# Which biaxial strain in its plane gives TaSnTe4 (single layer) the wanted mean nearest-neighbour distance

The goal is the biaxial strain in its plane that brings the mean nearest-neighbour distance of TaSnTe4 (single layer) to 2.8071 Å, with a tolerance of 0.0008 Å. The runs use PBEsol in the unnamed code. Only the settings 0, +1, +2 and +3 % are available for runs.

We start at 0 % and obtain 2.8024 Å.

The current result is too low, and stretching a crystal usually moves its atoms apart. The next run therefore uses +2 % and yields 2.8127 Å.

A straight line through the last two runs reaches the target at about +0.9 %. The nearest available setting is +1 %, which gives 2.8076 Å.

This value falls within the tolerance, and the search concludes.